To pin down the strain along [100] under uniaxial stress at which ZrTi3O8 (Cm) had a volume per atom of 12.15 Å³, within 0.01 Å³, a series of PBEsol runs was made in VASP 6.6.1. Only a fixed set of settings was available for the simulations: 0, +1, +2 and +3 %.

Starting at 0 %, the calculation returned 12.07 Å³. The value so far was too low. Since stretching a crystal usually gives it more volume, the next run used +2 %, which gave 12.14 Å³. The value was within the tolerance of the target, which ended the search after two runs.